For NaBr (rock salt), we search for the share of Na replaced by K that brings the lattice parameter a to 6.560 Å, within 0.030 Å. Each run uses PBEsol in VASP 6.6.1. Only the settings 0, 25, 50, 75 and 100 % are available for a run, and the search stays within them.

Starting at 25 %, we find 6.124 Å. We need a second point, because the value is too low and one run does not show the way. At 75 % we get 6.432 Å.

A linear estimate from the last two runs puts the target near 96 %. We run the nearest available setting, 100 %, and obtain 6.555 Å. The result falls within the tolerance, which completes the search.